Finding the biaxial strain in the (0001) plane at which ZnHgSe2 (R3m) reaches a given mean nearest-neighbour distance

The task is to determine at which biaxial strain in the (0001) plane the mean nearest-neighbour distance of ZnHgSe2 (R3m) comes to 2.484 Å within 0.001 Å. Each run is a PBEsol calculation in VASP 6.6.1. We are restricted to the settings -2, -1, 0, +1 and +2 %, and no other runs can be performed.

Our first run is made at +1 %, and it gives 2.505 Å. So far the value is too high. Since stretching a crystal usually moves its atoms apart, the next setting should lie on the side that corrects this, and we therefore try −1 %, which gives 2.492 Å. A straight line through the last two runs reaches the target at about −2.2 %. The nearest available setting is −2 %, and it gives 2.484 Å. The result is within the tolerance of the target, so we stop here, having made three runs.